Here is the search for a maximum gap near the Fermi level of 1.18 eV, within 0.03 eV, among 10 tin-doped crystals that contain selenium. The maximum gap near the Fermi level was calculated for one candidate at a time, with PBEsol in VASP. From earlier calculations, the distance to the site's neighbours of each candidate is as follows:

```json
[
  {"candidate": "CdPbSe2", "crystal structure": "P6_3mc", "defect": "Sn-doped, cell of 32 atoms", "mean distance to neighbours (Å)": 2.7692},
  {"candidate": "Bi2Sb2Te5Se", "crystal structure": "–", "defect": "Sn-doped, sheet, cell of 20 atoms", "mean distance to neighbours (Å)": 3.0361},
  {"candidate": "AlCdAsSe", "crystal structure": "R3m", "defect": "Sn-doped, cell of 28 atoms", "mean distance to neighbours (Å)": 2.7075},
  {"candidate": "GeSb2Te3Se", "crystal structure": "–", "defect": "Sn-doped, sheet, cell of 28 atoms", "mean distance to neighbours (Å)": 3.0610},
  {"candidate": "TaCu2AgSe4", "crystal structure": "P-42m", "defect": "Sn-doped, cell of 32 atoms", "mean distance to neighbours (Å)": 2.5829},
  {"candidate": "Ga2HgSe4", "crystal structure": "I-4", "defect": "Sn-doped, cell of 35 atoms", "mean distance to neighbours (Å)": 2.7087},
  {"candidate": "TaCu3Se3S", "crystal structure": "R3m", "defect": "Sn-doped, cell of 32 atoms", "mean distance to neighbours (Å)": 2.5410},
  {"candidate": "Sc2Sb2Te5Se", "crystal structure": "Cm", "defect": "Sn-doped, cell of 30 atoms", "mean distance to neighbours (Å)": 3.2851},
  {"candidate": "Sb4Te4SeS", "crystal structure": "–", "defect": "Sn-doped, sheet, cell of 20 atoms", "mean distance to neighbours (Å)": 3.0407},
  {"candidate": "Na3AsSe3", "crystal structure": "R3c", "defect": "Sn-doped, cell of 28 atoms", "mean distance to neighbours (Å)": 2.6187}
]
```

Past results for tin-doped crystals that contain selenium show the distance to the site's neighbours and maximum gap near the Fermi level moving in opposite directions for the most part, with a larger distance to the site's neighbours generally meaning a smaller maximum gap near the Fermi level. That shaped the order of the search.

1. For Sn-doped CdPbSe2, the first candidate, the maximum gap near the Fermi level came out as 0.87 eV.
2. With the result too low, I turned to Sn-doped TaCu2AgSe4, which has a smaller distance to the site's neighbours (2.5829 Å), and obtained 1.19 eV.

So this is the crystal in question, and the search ended after two runs.